This section reports on a search for the biaxial strain in the (001) plane at which PbTiO3 (P4mm) attains a band gap of 2.644 eV, with a tolerance of 0.006 eV. All runs use HSE03 in VASP 6.6.1. Prior to these calculations, the crystal structures had been relaxed with PBEsol. Calculations can be carried out only at the following settings: -1.6, -0.8, 0, +0.8 and +1.6 %.

The initial run was made at 0 % and produced 2.628 eV. The result lies below the target. Since one run alone does not indicate the direction of change, a further calculation was performed at -0.8 %. It gave 2.659 eV. No setting meets the tolerance. The neighbouring settings -0.8 % and 0 % give results on either side of the target of 2.644 eV, but neither lies close enough to it. The closer of the two is -0.8 %, at 2.659 eV. Linear interpolation between the two results places the target at approximately -0.41 %.